## Determination of the biaxial strain in the (001) plane at which In2Ag2Te3Se (C2) attains a prescribed mean nearest-neighbour distance

The aim is to identify the biaxial strain in the (001) plane for which the mean nearest-neighbour distance of In2Ag2Te3Se (C2) equals 2.6836 Å to within 0.0020 Å. This is addressed by calculations with UPET at the PET-MAD-S 1.6+D3(BJ) level. Only the settings -2.4, -1.2, 0, +1.2 and +2.4 % could be sampled in the runs.

The initial run is performed at +1.2 % and gives 2.6914 Å. It is known that stretching a crystal usually moves its atoms apart. With the value so far too high, -1.2 % was therefore calculated next, giving 2.6774 Å.

The last two runs define a straight line that meets the target near -0.1 %. The closest setting that can be used is 0 %, which gives 2.6831 Å. The target value, 2.6836 Å, is thus reached within the tolerance, and the search was stopped.